### Screening crystals that contain tungsten for a target formation energy

The question addressed here is which of 10 crystals that contain tungsten has a formation energy of -0.865 eV/atom, within 0.020 eV/atom. The formation energy is calculated with PBE+D3(BJ) in the unnamed plane-wave code, one candidate at a time.

Earlier calculations provide the mean nearest-neighbour distance for each candidate, as given in the following table.

```
candidate    structure  mean nearest-neighbour distance (Å)
NbWSe4              Cm                                2.545
Re2W2Se5S3        P3m1                                2.476
ReW3Se8          P-6m2                                2.531
WTe2            Pmn2_1                                2.746
TaWSe4            C2/m                                2.550
W3MoS2O6            Cm                                2.096
WSnS4             P2/m                                2.437
WMo3Se3S5           Pm                                2.431
TaNbW2Se4S4      P-6m2                                2.500
WSeS                Pm                                2.449
```

Earlier results for crystals that contain tungsten show that those with a larger mean nearest-neighbour distance mostly have a higher formation energy. This guides the choice of candidates. The first candidate is Re2W2Se5S3, whose formation energy comes out as -0.459 eV/atom. The result lies above the target. Moving to a smaller mean nearest-neighbour distance, the next candidate is WMo3Se3S5, at 2.431 Å, and it gives -0.870 eV/atom. Having reached the target after two runs, the search ends with this crystal.